Setting biaxial strain in the (001) plane to reach a chosen density in HfNbO4 (Pmmn)

The density of HfNbO4 (Pmmn) is to be brought to 8.23 g/cm³, within 0.01 g/cm³, by adjusting the biaxial strain in the (001) plane. All runs use PBE in the unnamed code. Only the settings 0, +0.5, +1 and +1.5 % are accessible to the calculations.

Starting at 0 %, the value obtained is 8.35 g/cm³. At this stage the result is too high. It is known that stretching a crystal usually lowers its density. The search therefore moves to +1 %, where the value is 8.23 g/cm³. The value is sufficiently close to the target of 8.23 g/cm³, and the search is complete after two runs.